The task is to find the biaxial strain in the (110) plane that brings the band gap of HfSi2GeO8 (I-4m2) to 2.96 eV, within 0.02 eV, using HSE06@PBE in GPAW. Before any of these calculations, the crystal structures had been relaxed with PBEsol, which is another method. The runs available to us cover -1, 0, +1 and +2 %, and nothing in between.

At 0 %, the first calculation comes out at 3.27 eV. The result is too high. To find out which way to go, we need a second point, taken at +1 %, and it comes out at 3.12 eV. A linear estimate from the last two runs points to about +2.1 %. Taking the nearest available setting, +2 %, we get 2.97 eV. So +2 % is our answer, with 2.97 eV, found in three runs.